To find where the density of NbAs (I4_1md) comes to 7.718 g/cm³, within 0.020 g/cm³, we vary the biaxial strain in the (100) plane and calculate each setting with r2SCAN in the unnamed plane-wave code. Each candidate setting must come from this list: -2.4, -1.2, 0, +1.2 and +2.4 %.

We start at 0 % and obtain 7.919 g/cm³. The current value is too high. It is known that stretching a crystal usually lowers its density, so the search shifts to +2.4 % and finds 7.710 g/cm³. The value falls inside the tolerance around the target, which ends the search after two runs. Between the runs, an interpolation puts the exact target of 7.718 g/cm³ at about +2.31 %.